Adjusting share of Fe replaced by Co to set the Poisson's ratio of Ti2GaFe3 (P6_3/mmc)

Target: a Poisson's ratio of 0.3959 (tolerance 0.0020) for Ti2GaFe3 (P6_3/mmc), adjusted through the share of Fe replaced by Co. Method: SevenNet-0, SevenNet. Calculations are available only at 16.7, 66.7, 83.3 and 100 %.

Starting at 83.3 %, the calculation gives 0.3827.

The result lies below the target. A second run at 66.7 %, needed to establish the direction, gives 0.3726.

The direction of the last step was wrong. Reversing it, the run at 100 % gives 0.3964.

The deviation from the target of 0.3959 is within the tolerance, and the search ends after three runs.

An interpolation between the runs gives about 99.4 % as the setting for exactly 0.3959.